The task is to find, among 14 films with (11-20) faces, one with a surface energy of 0.44 J/m² ± 0.10 J/m². Candidates are calculated one after another with PET-OMAD-S in UPET.

The following values of mean nearest-neighbour distance come from earlier calculations on the candidates.

| candidate | crystal structure | film | mean nearest-neighbour distance (Å) |
|---|---|---|---|
| GaInS3(11-20) | R3c | 9.5 Å | 2.323 |
| MgHg4S5(11-20) | R3m | 6.3 Å | 2.455 |
| LiHfGa(11-20) | P-6m2 | 8.8 Å | 2.587 |
| TiNbCN(11-20) | R3m | 7.7 Å | 2.061 |
| Ge4SnTe2S3(11-20) | R3m | 8.1 Å | 2.540 |
| Al4GaAs4P(11-20) | R3m | 8.0 Å | 2.409 |
| TiWC(11-20) | P3m1 | 6.0 Å | 2.049 |
| GaSiO3(11-20) | P-31m | 9.4 Å | 1.765 |
| Al3GaO6(11-20) | R-3 | 4.8 Å | 1.765 |
| VGaC2(11-20) | P6_3mc | 5.0 Å | 1.864 |
| TaMoN2(11-20) | P3m1 | 7.7 Å | 1.971 |
| MgZn3SeS3(11-20) | R3m | 7.9 Å | 2.303 |
| BaCuP(11-20) | P6_3/mmc | 8.5 Å | 2.537 |
| Zn4HgTe2Se3(11-20) | R3m | 8.3 Å | 2.480 |

For films with (11-20) faces, earlier results suggest that the mean nearest-neighbour distance and the surface energy mostly move in opposite directions. Candidates with a larger mean nearest-neighbour distance are therefore expected to have a lower surface energy.

Ge4SnTe2S3(11-20) is calculated first, and its surface energy is 0.23 J/m². Since the value is too low, the next crystal should have a smaller mean nearest-neighbour distance. The choice is MgHg4S5(11-20), at 2.455 Å, and it yields 0.33 J/m². From the last two points, a straight line suggests a mean nearest-neighbour distance of about 2.361 Å. Among those left, GaInS3(11-20) is closest at 2.323 Å. Its result is 0.41 J/m². The result matches the target of 0.44 J/m² within the tolerance, and this crystal is the one sought. The search ends after three runs.